### Which of the crystals of space group P4/mmm that contain oxygen reaches a given elastic constant C13

Among 12 crystals of space group P4/mmm that contain oxygen, we look for one with an elastic constant C13 of 76.43 GPa within 2.00 GPa, calculating the elastic constant C13 with PBE in VASP 6.6.1 for one candidate at a time. For each candidate, the volume per atom is already known from earlier calculations:

| candidate | volume per atom (Å³) |
|---|---|
| Ba2TiTaO6 | 13.7 |
| TaAlPb2O6 | 12.6 |
| LaYGa2O6 | 11.6 |
| LiLaTi2O6 | 11.8 |
| YPbPO | 21.0 |
| ZrHfGe2O6 | 13.9 |
| TiAl2PbO6 | 10.3 |
| SrHf2SnO6 | 14.2 |
| GaPb2SbO6 | 13.0 |
| BaSn2PbO6 | 14.4 |
| Sr2TiPbO6 | 14.0 |
| KLaSn2O6 | 13.9 |

The choice follows a trend from earlier results for crystals of space group P4/mmm that contain oxygen: where the volume per atom is larger, the elastic constant C13 is mostly lower. For the first candidate, TaAlPb2O6, the calculation yields 111.64 GPa. Since the result is too high, the next candidate has a larger volume per atom. We choose BaSn2PbO6 (14.4 Å³) and obtain 81.96 GPa. We continue with YPbPO, whose volume per atom is larger at 21.0 Å³, because the last result is too high. This yields 39.74 GPa. After three runs, the search ends without a match. The results so far and the rule that guides the search place the wanted crystal at a volume per atom between 14.4 Å³ and 21.0 Å³, yet none of the untried candidates falls in this range. The closest result is that of BaSn2PbO6, at 81.96 GPa.